Target: a change in volume per atom of 0.85 % within 0.20 %. Candidates: 11 sulfur-doped crystals. Calculations: PET-OMat-S, UPET 0.3.1, one at a time.

The distance to the site's neighbours of each candidate is known from earlier calculations:

```
candidate	crystal structure	defect	mean distance to neighbours (Å)
GaInSbAs	R3m	S-doped, cell of 28 atoms	2.622
MnNiP	P-62m	S-doped, cell of 27 atoms	2.444
AuSnSb	P2_13	S-doped, cell of 24 atoms	2.685
Si3N4	P6_3/m	S-doped, cell of 42 atoms	2.119
MgSiP2	I-42d	S-doped, cell of 40 atoms	2.314
Au2PbP2	Cmcm	S-doped, cell of 30 atoms	2.398
Hf2Mo2CN	Cmmm	S-doped, cell of 24 atoms	2.367
AlP	Imm2	S-doped, +0.8% biaxial strain in the (110) plane, cell of 32 atoms	2.459
YVO4	I4_1/a	S-doped, cell of 24 atoms	2.214
RbPb2PBr2	P-6m2	S-doped, cell of 24 atoms	3.071
Ga2AsP	P3m1	S-doped, cell of 36 atoms	2.513
```

Earlier results for sulfur-doped crystals show that those with a larger distance to the site's neighbours mostly have a smaller change in volume per atom. This guides the choice among the candidates.

First candidate: S-doped AlP, with a change in volume per atom of −0.23 %.

Too low, so a crystal with a smaller distance to the site's neighbours is next: S-doped Hf2Mo2CN, with distance to the site's neighbours 2.367 Å. It gives 4.00 %.

Linear estimate from the last two results: distance to the site's neighbours about 2.436 Å. Closest remaining candidate: S-doped MnNiP, at 2.444 Å. Result: 1.00 %.

This meets the target of 0.85 %, so the search ends with this crystal.